## Looking for the strain along [100] under uniaxial stress that gives Ga2O3 (C2/m) the wanted volume per atom

Goal for Ga2O3 (C2/m): find the strain along [100] under uniaxial stress at which its volume per atom reaches 10.939 Å³, within 0.009 Å³. We calculate this with PBE in VASP 6.6.1. The available settings are limited to -2, -1, 0, +1 and +2 %, and the answer must be sought among these.

Run 1 at 0 % gives 11.004 Å³. With the value too high and knowing that stretching a crystal usually gives it more volume, we step over to -2 %. That run gives 10.919 Å³. -2 % and 0 % enclose the target. Trying -1 %, which sits between them, gives 10.962 Å³. Between -2 % and -1 %, which sit next to each other among the available settings, the result passes through 10.939 Å³, but neither run lands within the tolerance. We keep -2 % as the closest, at 10.919 Å³. Drawing a straight line between the two gives about -1.5 % for the target.